Among 8 crystals with the Heusler structure that contain ruthenium, the aim is to find a crystal with a degree of spin polarisation near the Fermi level of 43.87 %, within 1.00 %. The calculations use PBE in GPAW and treat one candidate at a time. For each candidate, the mean nearest-neighbour distance is already known from earlier calculations and is given below.

| candidate | mean nearest-neighbour distance (Å) |
|---|---|
| TiAl2Ru | 2.6757 |
| GaNi2Ru | 2.5370 |
| AgPd2Ru | 2.7467 |
| CoRu2Sn | 2.6823 |
| CoCu2Ru | 2.5314 |
| AlCo2Ru | 2.5354 |
| CdNi2Ru | 2.6221 |
| CoAg2Ru | 2.7166 |

In earlier results for crystals with the Heusler structure that contain ruthenium, a higher degree of spin polarisation near the Fermi level is mostly found together with a larger mean nearest-neighbour distance. This helps in picking the next candidate.

For the first candidate, CdNi2Ru, the calculated degree of spin polarisation near the Fermi level is 56.87 %. With the value too high, a candidate with a smaller mean nearest-neighbour distance follows. GaNi2Ru, whose mean nearest-neighbour distance is 2.5370 Å, gives 44.96 %. This is too high, so a crystal with a smaller mean nearest-neighbour distance is next: CoCu2Ru, whose mean nearest-neighbour distance is 2.5314 Å. It gives 44.18 %. With this, the search has found the crystal it was looking for after three runs.